### Screening crystals that contain carbon for a target mean nearest-neighbour distance

Candidates from 13 crystals that contain carbon are calculated one by one with PBE in VASP until one has a mean nearest-neighbour distance of 2.02 Å within 0.01 Å.

For all candidates, the mean atomic mass is known beforehand and listed below.

| candidate | structure | mean atomic mass (u) |
|---|---|---|
| Zr4Cr2C3N3 | P4mm | 45.6 |
| Mn6ZnHgCN | P4/mmm | 62.2 |
| Si4SnPbC4 | P3m1 | 48.6 |
| Zr4Hf2C3N3 | C2/m | 66.7 |
| Al2Ga2C3 | R-3m | 32.8 |
| Mn6Zn2CN | P4/mmm | 48.6 |
| Hf2SiC | R-3m | 99.3 |
| Zr2NbC3 | Immm | 51.9 |
| Si3Sn2C3 | R3m | 44.7 |
| ZrTiC2 | P4/mmm | 40.8 |
| Zr2Hf3C2N3 | Cm | 78.4 |
| Si5Ge3Sn3C5 | R3m | 48.4 |
| Ta3WC2N2 | Cm | 97.3 |

Among crystals that contain carbon, a higher mean atomic mass has mostly gone with a larger mean nearest-neighbour distance in earlier results. The choice is guided by this.

We start with Mn6Zn2CN, whose mean nearest-neighbour distance comes out as 2.05 Å.

Being too high, the result calls for a lower mean atomic mass. Si3Sn2C3, with 44.7 u, gives 2.02 Å.

It is thus the crystal sought, identified after two runs.